### Finding the share of Zr replaced by Hf at which ZrO2 (P4_2/nmc) reaches a target volume per atom

For ZrO2 (P4_2/nmc), the aim is to find the share of Zr replaced by Hf at which the volume per atom comes to 11.260 Å³, within 0.020 Å³, using PBE calculations in VASP. Within this work, runs are possible at 0, 25, 50, 75 and 100 % and at no other settings.

The first run, at 50 %, gives 11.387 Å³.
The value is too high. Which way to move is not yet known from one run, so 25 % is tried next and gives 11.467 Å³.
According to a linear estimate from the last two runs, the target lies near 90 %. The closest available setting, 100 %, gives 11.225 Å³.
The target lies between the results at 50 % and 100 %, so the next run is at 75 %, between the two. It gives 11.305 Å³.
No setting reaches the target. The neighbouring settings 75 % and 100 % give results on either side of 11.260 Å³, but neither lies within the tolerance. The closer of the two is 100 %, with 11.225 Å³. A straight line between the two results reaches the target at about 89 %.